We look among 9 crystals that contain magnesium for one whose Debye temperature equals 547.53 K to within 20.00 K. Each candidate in turn receives a SevenNet-l3i5+D3(BJ) calculation in SevenNet 0.13.0. Earlier calculations give the mean nearest-neighbour distance of each candidate, as the following table lists.

```
candidate       structure  mean nearest-neighbour distance (Å)
Li2MgSb2O7         I4/mmm                                 2.02
Mg3Cd3Se5S           P3m1                                 2.57
MgHgS2               P3m1                                 2.47
SrMg3O4             Pm-3m                                 2.28
MgCd3Te2Se2          P3m1                                 2.70
Mg2GeO4             P-3m1                                 1.86
Mg3ZnSi2Sn2O12         P1                                 1.84
Mg4TeSe3               Cm                                 2.59
SrMgO2             P4/mmm                                 2.39
```

The choice of the next candidate follows a trend seen in earlier results for crystals that contain magnesium: a larger mean nearest-neighbour distance mostly comes with a lower Debye temperature.

The first candidate is MgCd3Te2Se2, and its Debye temperature comes out as 156.47 K. The value lies below the target. We therefore choose SrMg3O4, with a smaller mean nearest-neighbour distance of 2.28 Å, and obtain 666.66 K. A linear estimate from the last two results places the target near a mean nearest-neighbour distance of 2.38 Å. We take SrMgO2, the closest of those left at 2.39 Å, and obtain 542.61 K. Here the result agrees with the target of 547.53 K, which identifies this crystal as the one sought.